The aim is a transverse strain of 0.7 % for Ca3Ga2Cl2O5 (I4/mmm), within 0.1 %, by changing the strain along [110] under uniaxial stress. Each setting was calculated with SevenNet-0+D3(BJ), using SevenNet. Keep in mind that we can only run the calculations at -2, -1, +1 and +2 %, so the answer has to be one of those settings.

At -1 %, the starting point, the result is 0.3 %. The current result is too low, and a crystal that is stretched in one direction usually shrinks across it. Putting those two together, the next setting to try was -2 %. It gave 0.7 %. That is within the tolerance, so the search stops here.